Among 10 crystals that contain silicon, I looked for one with a mean nearest-neighbour distance of 1.62 Å to within 0.02 Å. The calculations were done with r2SCAN in the unnamed plane-wave code, one candidate at a time.

For every candidate the mean atomic mass is already available, as shown in the following table.

```
candidate	mean atomic mass (u)
SiO2 (P3_121)	20.0
Ti3Co3SiGe2 (P-6)	54.9
V5SiB2 (I4/mcm)	38.1
Ni3PdSi4 (Pm)	49.4
LiLaSi3 (I4mm)	46.0
CdSiAs2 (I-42d)	72.6
ZrNbSi2 (R-3m)	60.1
Zr3WSi2 (Fmm2)	85.6
Co2Pd3Si10 (I4/mmm)	47.9
Si11Ge (P3m1)	31.8
```

In earlier results for crystals that contain silicon, the ones with a higher mean atomic mass were mostly also the ones with a larger mean nearest-neighbour distance, and that guided the order of the search. The first candidate was CdSiAs2, with a mean nearest-neighbour distance of 2.44 Å. That is too high, so the next candidate has a lower mean atomic mass: Si11Ge, with 31.8 u. It gave 2.36 Å. The value is too high, so the next choice was SiO2, whose mean atomic mass is lower at 20.0 u. It came out at 1.61 Å. That matches the target of 1.62 Å within the tolerance, so this is the crystal I was looking for. It took three runs to find it.